Target: a minimum direct gap of 3.49 eV, within 0.10 eV. Candidates: 14 crystals that contain tantalum. Each is calculated in turn with SCAN in GPAW 26.7.0. Structures were not relaxed in this step. They had been relaxed beforehand with r2SCAN.

The mean atomic mass is available for all candidates. The table shows it.

```
candidate	mean atomic mass (u)
KTaO3 (cubic perovskite)	53.61
La2TaAlO7 (Cmmm)	54.34
ScTaPb2O6 (Fm-3m)	73.63
TaBrO2 (P4/mmm)	73.21
ScTaPb2O6 (P4/mmm)	73.63
LaTaO4 (Cmmm)	63.98
TaAlSiGeO8 (I-4m2)	36.39
YTaSiGeO8 (I-4m2)	41.55
Ta3VSe10 (Amm2)	98.82
La2ScTaO7 (Cmmm)	55.97
LaTaSiGeO8 (I-4m2)	45.71
Ta3VS10 (Amm2)	65.31
TaO2F (P4/mmm)	57.99
TaClO2 (P4/mmm)	62.10
```

Earlier results cover crystals that contain tantalum. Within this group, the minimum direct gap is mostly smaller when the mean atomic mass is higher. This trend guides the next choice. Run 1: Ta3VS10. Result: 0.63 eV. The value lies below the target. So the next candidate should have a lower mean atomic mass. TaAlSiGeO8 is chosen, at 36.39 u. Its result is 4.70 eV. A linear estimate from the last two results gives a mean atomic mass of about 44.99 u. The closest remaining candidate is LaTaSiGeO8, with 45.71 u. Its result is 3.50 eV. This is the crystal looked for. The search concludes.